Among 16 crystals that contain molybdenum, a crystal with a minimum direct gap of 1.67 eV, within 0.03 eV, is sought. Each minimum direct gap comes from a PBE calculation in GPAW, done one candidate after another. The crystal structures had been relaxed with PBE+D3(BJ) before these calculations. Known values of mean atomic mass for all candidates are as follows.

| candidate | structure | mean atomic mass (u) |
|---|---|---|
| WMoS4 | C2/m | 68.01 |
| WMoO4 | Cm | 57.30 |
| Mo2SeS3 | P3m1 | 61.18 |
| Mo2TeSe2S | P3m1 | 84.92 |
| Mo2TeSe3 | Pmc2_1 | 92.74 |
| WMoSe2S2 | P-6m2 | 83.64 |
| W3MoSe6S2 | P3m1 | 98.78 |
| WMoTeSe3 | P2/m | 107.38 |
| MoTeS | R3m | 85.20 |
| MoSe2 | P6_3/mmc | 84.63 |
| MoTeSe | P3m1 | 100.84 |
| WMoTeSe3 | P3m1 | 107.38 |
| MoS2 | P6_3/mmc | 53.36 |
| MoSeS | P-6m2 | 68.99 |
| Mo4Te3Se5 | P3m1 | 96.79 |
| MoTeS | Cm | 85.20 |

Earlier results for crystals that contain molybdenum show that those with a higher mean atomic mass mostly have a smaller minimum direct gap, and this guides the choice. For the first candidate, MoSeS, the result is 0.84 eV. Since the result is too low, MoS2 is chosen for its lower mean atomic mass (53.36 u). It gives 1.69 eV. The search is complete, since this crystal's result is within the tolerance.